Out of 14 crystals of space group P-6m2 we seek one whose density is 5.13 g/cm³ to within 0.40 g/cm³, computing the density for one candidate at a time with PBE in GPAW.

The following table lists the candidates with their mean atomic mass, which is known beforehand.

| candidate | mean atomic mass (u) |
|---|---|
| SrCdP | 77.0 |
| HfTaN2 | 96.9 |
| Mn2TeSe | 79.1 |
| BaLiAs | 73.1 |
| LiIr6P4 | 116.7 |
| Al9CdFeMo | 42.3 |
| Al3WN4 | 40.1 |
| VMo2C3 | 46.5 |
| Mn2TeO | 63.4 |
| CaMg4Mn | 32.0 |
| Al2NiAgSn2 | 76.3 |
| MnBC | 25.9 |
| PdPt5 | 180.3 |
| In2AgAuSn2 | 128.7 |

Earlier results for crystals of space group P-6m2 show that those with a higher mean atomic mass mostly have a higher density. This guides the choice of the next candidate.

Starting with VMo2C3, the calculated density is 7.67 g/cm³. The value is too high, so the search turns to a lower mean atomic mass: MnBC, at 25.9 u, gives 5.22 g/cm³. This crystal is the one that was looked for, so the search ends here.